Finding a suitable bulk modulus among crystals that contain tantalum

Using SevenNet-l3i5 in SevenNet, we calculate the bulk modulus of 16 crystals that contain tantalum one at a time until one reaches 179.0 GPa, within 7.0 GPa. Earlier calculations provide the formation energy for all of the candidates, summarised in the table that follows.

| candidate | formation energy (eV/atom) |
|---|---|
| Na2TaNbO6 (Pm) | -2.52 |
| Ba2CaTa3O9 (P-3m1) | -2.83 |
| Ta3Si5Ge (C2) | -0.43 |
| Ta3Mo2 (Fmmm) | -0.06 |
| TaMoN2 (P-3m1) | -0.54 |
| TaW3Si8 (Pmmm) | -0.38 |
| Cs3Ta2NbO9 (P-3m1) | -2.31 |
| TaWC (P3m1) | -0.29 |
| LuTaSi2O8 (I-4m2) | -2.99 |
| YTiTa2O8 (C2) | -2.97 |
| TaW5 (Cmmm) | -0.08 |
| TaNbVN3 (P3m1) | -1.03 |
| TaFe2W (Heusler) | -0.16 |
| LaTaTe2O2 (R-3m) | -1.49 |
| TaWMo2 (F-43m) | -0.13 |
| ZrTa2NbN4 (Cmmm) | -1.10 |

Among crystals that contain tantalum, a higher formation energy has mostly gone together with a higher bulk modulus in earlier results, and the search makes use of this. A first calculation on TaFe2W yields 224.2 GPa. Being above the target, this result leads us to TaNbVN3, which has a lower formation energy of -1.03 eV/atom. The calculation returns 208.6 GPa. The last two results, joined by a straight line, point to a formation energy of about -2.68 eV/atom. We take Ba2CaTa3O9, whose formation energy of -2.83 eV/atom is closest, and obtain 182.5 GPa. Since this result falls within the tolerance, this is the crystal that was sought, found after three runs.